**How to set the biaxial strain in the (001) plane so that InAlSb2 (P-4m2) reaches a chosen volume per atom**

We want the biaxial strain in the (001) plane at which InAlSb2 (P-4m2) has a volume per atom of 30.869 Å³, give or take 0.050 Å³. The runs below use LDA in SIESTA. You can't pick an arbitrary value here. Runs are possible only at -2.25, -1.5, -0.75 and 0 %.

I started at 0 %, which gives 31.237 Å³.

The value so far is too high. Since stretching a crystal usually gives it more volume, the next setting to try is -1.5 %, and that gives 30.788 Å³.

Since -1.5 % and 0 % bracket the target, I tried -0.75 %, which lies between them. That gives 31.015 Å³.

So the search finishes without a setting that works. The target 30.869 Å³ lies between the values for the adjacent settings -1.5 % and -0.75 %, and neither is within tolerance. -1.5 % is the nearer of the two at 30.788 Å³. Drawing a straight line between them gives an estimate of about -1.23 %.